Using PBE in Quantum ESPRESSO, we look for the biaxial strain in the (001) plane that brings the band gap of Mg5Cd2O7 (I4/mmm) to 1.093 eV, allowing a tolerance of 0.020 eV. No settings other than -3, -1.5, 0, +1.5 and +3 % were considered in the runs.

The search opens with a run at −3 %, which gives 0.915 eV. Starting from an end setting, the search obtained a value below the target, so only settings on the opposite side remain under consideration. Of these, −1.5 % is taken next and gives 1.050 eV. That moved toward the target without reaching it. Continuing in the same direction to 0 % gives 1.166 eV. It is not possible to reach 1.093 eV within the tolerance with the available settings. The two neighbouring settings −1.5 % and 0 % give results on either side of it, the closer being −1.5 % at 1.050 eV. Taking a straight line between them, the target would correspond to about −0.9 %.

All runs mentioned in this section appear in the table below, listed chronologically.

| strain (%) | band gap (eV) |
|---|---|
| −3 | 0.915 |
| −1.5 | 1.050 |
| 0 | 1.166 |